This section searches 11 crystals of space group R-3m for one whose maximum zone-centre phonon frequency without LO shift is 673.21 cm⁻¹, within 7.00 cm⁻¹. Each candidate is calculated in turn with HSE06 in the unnamed code.

The table below collects the volume per atom of the candidates, as found in earlier calculations.

```
candidate	volume per atom (Å³)
HfTiC2	11.25
LuSiO	16.35
CoNiO2	9.43
Hf2GaC	16.26
NiCuO2	10.59
MnPdO2	11.71
Ti3N2	10.95
LaCuO2	18.08
Sc4GaN5	10.90
Ti2GaC	13.49
PdIrO2	12.42
```

Since earlier results for crystals of space group R-3m show that those with a larger volume per atom mostly have a lower maximum zone-centre phonon frequency without LO shift, the volume per atom of each candidate offered a guide to where its maximum zone-centre phonon frequency without LO shift would lie. For the first candidate, Hf2GaC, the calculated maximum zone-centre phonon frequency without LO shift is 610.14 cm⁻¹. This is below the target, and PdIrO2 is chosen next for its smaller volume per atom of 12.42 Å³. It yields 699.24 cm⁻¹. The last two results, joined by a straight line, point to a volume per atom of about 13.54 Å³. Running Ti2GaC (13.49 Å³), the nearest remaining, gives 669.26 cm⁻¹. The search ends here, as this crystal is the one that was looked for.